The question is which strain along [100] under uniaxial stress brings the band gap of YAl2GaN4 (C2/m) to 2.27 eV, within 0.01 eV. It is answered with r2SCAN in VASP 6.6.1. Values are available at -1, -0.5, 0, +0.5 and +1 %. Other settings have no entries.

Run 1 is at 0 %. The result is 2.33 eV. The result is above the target. A second run at -0.5 % shows the direction. It gives 2.35 eV. By a straight line through the last two points, the target lies at about +1.50 %. Nearest setting: +1 %. Result: 2.27 eV. The target is met within the tolerance. The search ends after three runs.

The following table gives every run in order.

```
strain (%)	band gap (eV)
0	2.33
-0.5	2.35
1	2.27
```